This search looked for a formation energy of −1.256 eV/atom, within 0.050 eV/atom, among 11 crystals of space group R3m that contain iodine. The formation energy was computed candidate by candidate with MACE-MPA-0+D3(BJ) in MACE.

Each candidate's mean nearest-neighbour distance, as obtained in earlier calculations, is given in the following table.

| candidate | mean nearest-neighbour distance (Å) |
|---|---|
| CaMgPI | 2.7829 |
| AgBiAsI | 2.8872 |
| AgBiSbI | 2.9453 |
| BaYbPI | 3.0716 |
| AgBiPI | 2.8140 |
| LaYGeI2 | 3.0615 |
| Cd2PbI6 | 3.0813 |
| Zn2PbI6 | 2.9731 |
| AgAuI2O8 | 1.8744 |
| NiIBr | 2.6037 |
| Hg2PbI6 | 3.0966 |

Earlier results for crystals of space group R3m that contain iodine showed that those with a larger mean nearest-neighbour distance mostly had a lower formation energy. This trend guided the choice of candidates.

1. The first calculation, for BaYbPI, returned −1.636 eV/atom.
2. Too low. A smaller mean nearest-neighbour distance was sought, and CaMgPI, at 2.7829 Å, gave −1.268 eV/atom.

Target met by CaMgPI: −1.268 eV/atom, after two runs.